We ask at which pressure the lattice parameter c of SrTiAl2O6 (R32) reaches 12.74 Å, within 0.01 Å, and answer this with calculations using r2SCAN in GPAW 26.7.0. We restrict the runs to 0, 2.5, 5 and 7.5 GPa, and no intermediate settings are computed.

We begin at 2.5 GPa and obtain 12.90 Å. The value so far is too high. Since pressure usually shortens the lattice parameters, the search moves to 5 GPa, which gives 12.81 Å. A straight line through the last two runs reaches the target at about 6.9 GPa. The nearest available setting is 7.5 GPa, and it gives 12.74 Å. This meets the target of 12.74 Å within the tolerance, so no further runs are needed.